Locating the thickness of a film with (110) faces that yields a desired band gap for Ca3BN3 (P4/mmm)

Using Quantum ESPRESSO with PBE, we search for the thickness of a film with (110) faces that brings the band gap of Ca3BN3 (P4/mmm) to 0.738 eV within 0.008 eV. Only the settings 5.1, 7.6, 10.1 and 12.6 Å are admissible for the calculations.

Starting from 5.1 Å, the calculation gives 0.904 eV. The opening run at the edge of the range produced a value that is too high. With one side excluded, the search continues at 7.6 Å, which yields 0.873 eV.

The result moved toward the target without reaching it. A run further on, at 10.1 Å, returns 0.791 eV. Right direction, insufficient step: we continue to 12.6 Å and obtain 0.743 eV. The search is complete after four runs, since this value matches the target within the tolerance.